Volume per atom of WMoO6 (P4mm) versus biaxial strain in the (001) plane: search for a target value

The aim is to find the biaxial strain in the (001) plane at which the volume per atom of WMoO6 (P4mm) reaches 14.51 Å³, within 0.03 Å³. Calculations with PET-OMat-S in UPET 0.3.1 are used. Calculations are available only at -1.2, 0, +1.2 and +2.4 %.

The run at 0 % comes first and gives 14.30 Å³.
Because stretching a crystal usually gives it more volume, a value that is too low points to the next setting, +1.2 %. It gives 14.50 Å³.
The result meets the target of 14.51 Å³ within tolerance, so the search stops here, after two runs.